The question here is at which biaxial strain in the (0001) plane the in-plane stress of MoN (P6_3/mmc) comes to 10.88 GPa, to within 1.00 GPa. Calculations with PBE in Quantum ESPRESSO are used to find it. Only the following settings can be computed: -1.6, -0.8, +0.8 and +1.6 %.

A first run at -0.8 % gives a value of -5.74 GPa.

We know that more stretching needs more tensile stress. With the current value too low, this points to +1.6 % as the next setting, and the run there gives 10.24 GPa. This value is close enough to the target, so the search is finished.